### Work function screening across sheets that contain hafnium

Calculations with PBEsol in GPAW, done one candidate at a time, were used to find which of 11 sheets that contain hafnium has a work function of 5.521 eV, within 0.030 eV. For reference, here is the mean nearest-neighbour distance of every candidate, taken from earlier calculations:

```
candidate   mean nearest-neighbour distance (Å)
ZrHfTiSe6                                  2.59
Hf2Sn2Se7S                                 2.63
HfTeSe                                     2.72
ZrHfSe10                                   2.55
HfVSe2S2                                   2.45
HfSiTe                                     2.74
Hf2MoS6                                    2.47
HfNbMoS6                                   2.44
HfTaSe2S2                                  2.52
HfTaSe4                                    2.60
HfWSe4                                     2.57
```

For sheets that contain hafnium, previous results show a trend: larger mean nearest-neighbour distance, mostly smaller work function. The choice of candidates follows it.

First candidate: ZrHfTiSe6, with a work function of 5.274 eV.

Since the value is too low, a smaller mean nearest-neighbour distance is needed. ZrHfSe10, with 2.55 Å, gives 4.950 eV.

The rule of thumb fails for ZrHfSe10: its result is further from the target, so mean nearest-neighbour distance is not all that counts. Since the value is too low, a smaller mean nearest-neighbour distance is needed. HfNbMoS6, with 2.44 Å, gives 5.515 eV.

This crystal meets the target within the tolerance. Total: three runs.